Calculations with PET-OMat-S in UPET were used to find the share of Si replaced by Ni at which Co3PtSi4 (R3) has a lattice parameter c of 8.0393 Å, within 0.0100 Å. The calculations are limited to 0, 6.25, 12.5 and 25 %.

The first run, at 0 %, gave 7.9659 Å.

The search began at an extreme setting. That run gave a value below the target. All remaining candidates therefore lie on one side. The next run, at 12.5 %, gives 8.1534 Å.

A linear estimate from the last two runs places the target near 4.9 %. We used the nearest available setting, 6.25 %, and obtained 8.0439 Å.

This lies within the tolerance of the target value. No further runs are needed.